**Finding the biaxial strain in the (010) plane at which TiSiO4 (Cmmm) reaches a given maximum zone-centre phonon frequency without LO shift**

At which biaxial strain in the (010) plane does the maximum zone-centre phonon frequency without LO shift of TiSiO4 (Cmmm) reach 872 cm⁻¹, within 4 cm⁻¹? Calculations with PBE in SIESTA answer this. We can run at -2.25, -1.5, -0.75 and 0 % and at no other setting.

At 0 %, the starting value is 833 cm⁻¹. Since the first run was already at an end of the range and came out too low, all remaining settings lie on one side. -0.75 % is next and gives 845 cm⁻¹. A straight line through the last two runs reaches the target near -2.44 %. The nearest available setting, -2.25 %, gives 878 cm⁻¹. The results at -2.25 % and -0.75 % enclose the target. At -1.5 %, between them, we get 860 cm⁻¹. Between the neighbouring settings -2.25 % and -1.5 % the result passes 872 cm⁻¹, but neither lies within tolerance. The best available is -2.25 %, giving 878 cm⁻¹. A linear estimate places the target at about -2.00 %.